Which of 16 crystals that contain lead has a heat capacity at 300 K of 24.8 J/(K·mol of atoms), within 0.2 J/(K·mol of atoms)? Candidates are calculated one at a time with PET-OMAD-S in UPET 0.3.1. Earlier calculations provide the mean nearest-neighbour distance for all candidates, as listed below.

```
candidate   structure  mean nearest-neighbour distance (Å)
GeSnPb2         P-4m2                               2.7972
Ni3Pb2S2         R-3m                               2.3361
PbSnS2           R-3m                               2.8922
Na2LiPb         F-43m                               3.1815
Sc3PbC          Pm-3m                               2.4392
Sr6SnPbO2       Fm-3m                               2.7628
SnPb3      Cu3Au type                               3.4527
Lu3PbC          Pm-3m                               2.5644
Mg8Ge3Pb        Pm-3m                               2.7911
PbCl2            Pnma                               2.8531
PbBr2            Pnma                               2.9761
YCu2Pb        Heusler                               2.8823
Mg3PbS4         Pm-3m                               2.7126
CdPb3S4          R-3m                               2.8628
SrPb3Se4        Pm-3m                               3.0650
Ti3PbB          Pm-3m                               2.3354
```

The choice was guided by earlier results for crystals that contain lead, in which a larger mean nearest-neighbour distance mostly comes with a higher heat capacity at 300 K.

The first candidate is GeSnPb2, with a heat capacity at 300 K of 24.3 J/(K·mol of atoms). Because the result is too low, PbSnS2 is calculated next, as its mean nearest-neighbour distance of 2.8922 Å is larger. It gives 26.0 J/(K·mol of atoms). A straight line through the last two results puts the target at a mean nearest-neighbour distance of about 2.8251 Å. Of the candidates left, PbCl2 comes nearest, with 2.8531 Å, and it gives 24.9 J/(K·mol of atoms). With this result the search is complete: this crystal is the one required.